### Maximum zone-centre phonon frequency without LO shift among crystals of three elements

Among 11 crystals of three elements, one with a maximum zone-centre phonon frequency without LO shift of 444.89 cm⁻¹, within 20.00 cm⁻¹, was sought. Candidates were calculated one after another with LDA, using VASP 6.6.1.

The volume per atom of each candidate, known from earlier calculations, was as follows.

\begin{tabular}{lr}
\hline
candidate & volume per atom (Å³) \\
\hline
NaCuS (P4/nmm) & 15.621 \\
NaLi2Sb (Heusler) & 18.483 \\
ZrTi4N5 (I4/mmm) & 9.705 \\
ScInN2 (C2/m) & 11.599 \\
Li2PdSb (F-43m) & 15.163 \\
NaLi2As (Heusler) & 15.422 \\
YAlO3 (cubic perovskite) & 9.696 \\
Zn2TeS (P3m1) & 22.755 \\
Ta2NbN3 (R32) & 10.503 \\
LiAlAu2 (Heusler) & 14.583 \\
Na3ICl2 (P-6m2) & 24.152 \\
\hline
\end{tabular}

The search was guided by a trend seen earlier for crystals of three elements: where the volume per atom was larger, the maximum zone-centre phonon frequency without LO shift was mostly lower.

First, ZrTi4N5 was taken, giving a maximum zone-centre phonon frequency without LO shift of 669.36 cm⁻¹. Too high. The search moved to a larger volume per atom and chose NaCuS, at 15.621 Å³, which gave 282.01 cm⁻¹. The straight line through the last two points reached the target at a volume per atom near 13.133 Å³. The next candidate was therefore LiAlAu2, whose volume per atom is 14.583 Å³. It gave 387.17 cm⁻¹. Since the value fell short of the target, the next candidate was ScInN2, with a smaller volume per atom of 11.599 Å³. Its result was 598.47 cm⁻¹. After four runs, the search ended without a match. The results so far and the rule that guided the search placed the volume per atom of the wanted crystal between 11.599 Å³ and 14.583 Å³, but none of the untried candidates fell in that range. The closest result was that of LiAlAu2, at 387.17 cm⁻¹.